For SiSe2 (Ibam), we seek the biaxial strain in the (001) plane at which the minimum direct gap comes to 2.849 eV within 0.004 eV, using HSE06@PBE calculations in GPAW 26.7.0. Before these calculations, the geometries were relaxed with r2SCAN+D3(BJ). Calculations are available only at -1.5, -0.75, 0, +0.75 and +1.5 %, so the answer must be chosen from these settings.

At 0 %, the starting point, the result is 2.861 eV. The value is too high so far, and the direction of change is not yet known, so -0.75 % is tried next. The result is 2.839 eV. The search ends without a match. Neighbouring settings -0.75 % and 0 % give results on either side of 2.849 eV, neither within the tolerance. Of the two, -0.75 % comes closest with 2.839 eV. Interpolating linearly between them gives about -0.41 % for the target.